At what pressure does the change in volume per atom of Cu3Pt (Cu3Au type) come to −1.65 %, within 0.20 %? This is answered by calculations with MEAM, carried out in LAMMPS. The data set contains runs for 3, 6, 9 and 12 GPa, and for no other settings.

Starting at 9 GPa, the calculation gives −4.88 %. The result lies below the target. To learn which way to go, a second run is made at 6 GPa, giving −3.40 %. From a straight line through the last two points, the target lies at about 2.5 GPa. The run at 3 GPa, which is closest to that, gives −1.79 %. Since this falls within the tolerance, the search is complete.